Search among films with (101) faces that contain platinum for a chosen surface energy

This section describes a search among 10 films with (101) faces that contain platinum for a surface energy of 1.28 J/m², within a tolerance of 0.05 J/m². Each candidate was calculated in turn with PET-OMat-S as implemented in UPET. Earlier calculations give the mean nearest-neighbour distance of every candidate. These values are collected in the table below.

| candidate | crystal structure | film | mean nearest-neighbour distance (Å) |
|---|---|---|---|
| Pt2Si(101) | I4/mmm | 9.8 Å | 2.4218 |
| AuPt(101) | P4/mmm | 3.7 Å | 2.7266 |
| V8Pt(101) | I4/mmm | 5.7 Å | 2.4711 |
| PdPt(101) | P4/mmm | 13.5 Å | 2.7690 |
| CoPt(101) | P4/mmm | 13.1 Å | 2.5879 |
| AlPt(101) | P4/mmm | 12.8 Å | 2.6190 |
| PtS(101) | P4_2/mmc | 9.0 Å | 2.2909 |
| PtSi4(101) | P4/nbm | 5.4 Å | 2.4157 |
| Co2Pt3Rh(101) | P4/mmm | 10.6 Å | 2.5558 |
| PtO(101) | P4_2/mmc | 10.7 Å | 2.0246 |

Earlier results for films with (101) faces that contain platinum show that those with a larger mean nearest-neighbour distance mostly have a higher surface energy. We use this to guide the choice of candidates. For the first candidate, CoPt(101), the calculation yields a surface energy of 1.70 J/m². Too high a value calls for a smaller mean nearest-neighbour distance. The next candidate is PtSi4(101), at 2.4157 Å, and it gives 0.86 J/m². A straight line through the last two results puts the target at a mean nearest-neighbour distance of about 2.5018 Å. Of the candidates left, V8Pt(101) comes nearest (2.4711 Å), and it gives 2.60 J/m². From the last two results, a straight line suggests a mean nearest-neighbour distance of about 2.4291 Å. The nearest candidate still available is Pt2Si(101), with 2.4218 Å, and its result is 1.27 J/m². This crystal therefore meets the requirement, and no further candidates need to be calculated.